### Which of the crystals that contain scandium has the wanted effective electron mass

Among 11 crystals that contain scandium, we look for one with an effective electron mass within 0.05 mₑ of 0.58 mₑ. Calculations with WC in SIESTA are run for one candidate at a time.

The table below lists the band gap of every candidate, taken from earlier calculations.

```
candidate	structure	band gap (eV)
ScAlCu2O4	P-3m1	1.9
ScInN2	P-1	1.3
Sc2HfO5	Cmc2_1	4.6
ScZn2Al3O8	R-3m	3.7
ScAl2BiO6	R3	2.7
ScInCu2O4	P-3m1	0.6
ScAlO3	R-3	4.5
Sc2AlGaO6	R3	4.6
Sc5In2N7	R-3m	0.7
ScGaCu2O4	P-3m1	1.0
Sc2AlGaN4	Cm	0.9
```

For crystals that contain scandium, earlier results show that band gap and effective electron mass mostly rise together: a larger band gap usually means a larger effective electron mass. The choice follows from this.

The search starts with ScGaCu2O4, which gives 0.46 mₑ. To bring the value up, we pick a crystal whose band gap is larger: ScInN2, at 1.3 eV. The result is 0.17 mₑ. For ScInN2, the value went the wrong way, contrary to the rule of thumb. The band gap clearly does not decide everything, and we go on. To bring the value up, we pick a crystal whose band gap is larger: ScAlCu2O4, at 1.9 eV. The result is 0.58 mₑ. Its value matches the target of 0.58 mₑ within the tolerance, and the search stops after three runs.